The question was which biaxial strain in the (001) plane brings the in-plane stress of CdCu2SnO4 (C2/m) to 2.24 GPa, give or take 0.40 GPa. I answered it with PBEsol+U runs in VASP 6.6.1. Keep in mind that the settings are limited to -2, -1, +1 and +2 %.

I started at +2 %. That gave 4.18 GPa. The value so far is too high. We know that more stretching needs more tensile stress. So I tried -1 % next. It gives -2.11 GPa. A straight line through the last two runs reaches the target at about +1.1 %. The nearest available setting is +1 %. It gave 2.10 GPa. This lies within the tolerance of the target. The search took three runs.